**HfCl4 (P2/c): finding the strain along [100] under uniaxial stress that gives a chosen volume per atom**

I looked for the strain along [100] under uniaxial stress at which the volume per atom of HfCl4 (P2/c) hits 27.32 Å³ (tolerance 0.02 Å³), using PET-MAD-S 1.6+D3(BJ) in UPET. Runs are only available at -1, 0, +1 and +2 %.

I started at 0 % and got 27.20 Å³. Since stretching a crystal usually gives it more volume and the value so far is too low, +2 % is the next setting to try. It gives 27.48 Å³. The last two runs, joined by a straight line, put the target near +0.9 %. The closest available, +1 %, gives 27.33 Å³. That meets the target of 27.32 Å³ within the tolerance, so no further runs are needed.